## Density of ZrSi3O8 (Fmm2) against biaxial strain in the (100) plane, aiming for a target value

For ZrSi3O8 (Fmm2), at which biaxial strain in the (100) plane does the density come to 2.005 g/cm³ within 0.004 g/cm³? This is settled by PBEsol calculations in VASP 6.6.1. We can run at -1.5, 0, +1.5 and +3 % and at no other settings.

The first run, at 0 %, gives 2.036 g/cm³. Because stretching a crystal usually lowers its density, and the current value is too high, +3 % is the setting to try next. It gives 1.978 g/cm³. Drawing a straight line through the last two points puts the target near +1.6 %. We run the nearest available setting, +1.5 %, and get 2.007 g/cm³. Inside the tolerance, so no further runs are needed. Three runs in all.